Target: lattice parameter b of Mg2ZnO3 (Pmmm) equal to 4.235 Å, within 0.002 Å. The pressure needed is found from vdW-DF-C09 calculations in SIESTA. The available settings are limited to 0, 1.5, 3, 4.5 and 6 GPa.

Starting at 0 GPa, a value of 4.248 Å is found.

Because pressure usually shortens the lattice parameters, and the value obtained so far is too high, the search was moved to 3 GPa. This run gave 4.224 Å.

The linear estimate is about 1.6 GPa. Nearest setting: 1.5 GPa. Result: 4.235 Å.

The result lies within the tolerance of the target, so the search was ended after three runs.

The runs are summarised in the following table, in order of execution.

```json
[
  {"pressure (GPa)": 0, "b (Å)": 4.248},
  {"pressure (GPa)": 3, "b (Å)": 4.224},
  {"pressure (GPa)": 1.5, "b (Å)": 4.235}
]
```